**Finding the thickness of a film with (111) faces that gives SrF2 (fluorite) its wanted band gap**

Calculations with PBEsol in GPAW 26.7.0 tell us at which thickness of a film with (111) faces the band gap of SrF2 (fluorite) equals 6.473 eV within 0.005 eV. The available runs use 6.7, 10, 13.3 and 16.6 Å, and nothing lies in between.

At 6.7 Å, the first calculation yields 6.419 eV.

The search starts at the end of the available range, but the value there is too low. As a result, every remaining candidate lies on one side, and 10 Å comes next. It yields 6.473 eV.

This meets the target of 6.473 eV within the tolerance, after two runs in total.